For Na3Li3CdBr8 (C2/m), the biaxial strain in the (100) plane is varied until the strain normal to the plane reaches -0.80 % within 0.10 %. Each run is a PBEsol calculation in the unnamed code. At present, the runs are limited to -1.5, -0.75, +0.75 and +1.5 %.

A first calculation at -0.75 % yields 0.54 %. It is known that a crystal that is stretched in a plane usually gets thinner across it. With the current value too high, the next setting is +0.75 %, and it gives -0.52 %. That step moved in the right direction without reaching the target. A run at +1.5 %, further on, gives -1.01 %. The search ends without a match. Results for the neighbouring settings +0.75 % and +1.5 % enclose the target of -0.80 %, yet both fall outside the tolerance. Of the two, +1.5 % comes closest, at -1.01 %. Linear interpolation places the target at about +1.18 %.